BaTe (rock salt): finding the thickness of a film with (110) faces for a given surface energy

Target: a surface energy of 0.589 J/m² for BaTe (rock salt), within 0.005 J/m². Variable: thickness of a film with (110) faces. Method: PBEsol in PySCF. The calculations can be done at 4.9, 9.8, 14.8 and 19.7 Å and at no other setting.

First run: 19.7 Å, giving 0.607 J/m². A value that is too high at an end setting leaves one direction open. The search takes that direction. 14.8 Å gives 0.603 J/m².

The last step went the right way but not far enough. The next run is at 9.8 Å, further on. It gives 0.586 J/m². The tolerance is met. The search stops here.